Of 9 crystals of space group R3m that contain oxygen, one with a mean nearest-neighbour distance of 2.012 Å, within 0.030 Å, is sought. Each candidate is calculated in turn with rev-vdW-DF2 in VASP. Already available for all candidates is the mean atomic mass:

\begin{tabular}{lr}
\hline
candidate & mean atomic mass (u) \\
\hline
Bi2SO2 & 96.40 \\
VPb3PO8 & 63.96 \\
PbTiO3 & 60.61 \\
MgSn3O4 & 55.55 \\
K2TaNbO6 & 44.80 \\
Bi2SeO2 & 105.79 \\
AgPO3 & 37.37 \\
Sb2TeO2 & 80.62 \\
Bi2TeO2 & 115.51 \\
\hline
\end{tabular}

Among crystals of space group R3m that contain oxygen, a higher mean atomic mass has mostly gone with a larger mean nearest-neighbour distance in earlier results. The choice of candidate follows this trend.

The first candidate is Bi2SO2. Its mean nearest-neighbour distance: 2.490 Å. Since the last result is too high, the next candidate has a lower mean atomic mass: PbTiO3, at 60.61 u, giving 2.006 Å. The target is 2.012 Å, and this crystal meets it. Total: two runs.